## CaGaSiH (P3m1): adjusting the biaxial strain in the (0001) plane to obtain a set volume per atom

This search looked for the biaxial strain in the (0001) plane that gave CaGaSiH (P3m1) a volume per atom of 16.406 Å³, within 0.050 Å³. The volume per atom was calculated with MACE-MPA-0, using MACE. The only settings at which runs could be carried out were -3, -1.5, 0, +1.5 and +3 %.

At +3 %, the first calculation gave 17.537 Å³. At this point the value was too high. From physics, stretching a crystal usually gives it more volume. Following this, +1.5 % was run next and gave 17.205 Å³. The last two runs, joined by a straight line, pointed to about −2.1 %. Since the nearest available setting was −1.5 %, the run was made there. It gave 16.571 Å³. The direction was right but the step was too small. A run further on, at −3 %, gave 16.302 Å³. The search stopped with no setting inside the tolerance. Between the neighbouring settings −3 % and −1.5 % the result passed 16.406 Å³, but neither point was near enough. The closest was −3 %, which gave 16.302 Å³. Drawing a straight line between the two results gave roughly −2.4 % for the target.